Target band gap of Mo2TeSeS2 (P3m1) and the corresponding strain along [0001] under uniaxial stress

At what strain along [0001] under uniaxial stress does Mo2TeSeS2 (P3m1) have a band gap of 0.40 eV, within 0.01 eV? This is determined by calculation, using PBEsol in Elk 10.4.9. Before these calculations, all structures had been relaxed using PBE+D3(BJ). Calculations can only be run at the following settings: -2, -1, 0, +1 and +2 %.

A first calculation at 0 % yields 0.31 eV.

Too low, and the direction is not yet known, so a second point was taken at −2 %, giving 0.18 eV.

A straight line through the last two runs suggests +1.4 %. The nearest setting that can be used is +1 %, giving 0.37 eV.

Moving the right way, but not far enough: the search continued to +2 %, giving 0.40 eV.

This meets the target of 0.40 eV within tolerance. The search is complete after four runs.